This part looks for a crystal among 9 films with (110) faces that contain arsenic whose minimum direct gap is 1.20 eV, with a tolerance of 0.03 eV. Candidates are calculated one after the other with PBEsol, using GPAW.

Earlier calculations give the mean nearest-neighbour distance for every candidate, as shown in the following table.

| candidate | crystal structure | film | mean nearest-neighbour distance (Å) |
|---|---|---|---|
| GaAs(110) | zinc blende | 18.1 Å | 2.45 |
| CdSnAs2(110) | I-42d | 6.5 Å | 2.59 |
| Al5As2P3(110) | – | 10 Å, As at the surface | 2.36 |
| In3As2P(110) | C222_1 | 11.4 Å | 2.59 |
| GaB2As3(110) | Cmc2_1 | 16.1 Å | 2.12 |
| Al2SbAs(110) | – | 8 Å, Sb at the surface | 2.48 |
| AlGa2As3(110) | Cmc2_1 | 11.8 Å | 2.43 |
| ZnSiAs2(110) | I-42d | 4.0 Å | 2.32 |
| In2SbAs(110) | – | 9 Å, Sb at the surface | 2.65 |

Earlier results for films with (110) faces that contain arsenic show that those with a larger mean nearest-neighbour distance mostly have a lower value of the minimum direct gap. This was used to guide the choice of candidates.

GaAs(110) is calculated first, with a result of 0.81 eV. Since the result is below the target, a crystal with a smaller mean nearest-neighbour distance is chosen next. This is GaB2As3(110), whose mean nearest-neighbour distance is 2.12 Å, and it gives 1.20 eV. Since this lies within the tolerance, this crystal is the one being searched for.